The aim is to find the biaxial strain in the (001) plane at which SrO (rock salt) reaches a volume per atom of 17.39 Å³, to within 0.04 Å³. We use PET-OMat-S calculations, run in UPET 0.3.1. We can only run the calculation at -3, -2, -1 and 0 %.

To begin with, we calculate at -3 % and get 16.89 Å³. So far the result is too low. We know that stretching a crystal usually gives it more volume, and that points the search toward -2 %. The run with -2 % gave 17.12 Å³. A linear estimate based on the last two runs gives about -0.8 %. The closest available choice is -1 %, which yields 17.37 Å³. The run at -1 % gives 17.37 Å³, which meets the target. The search took three runs.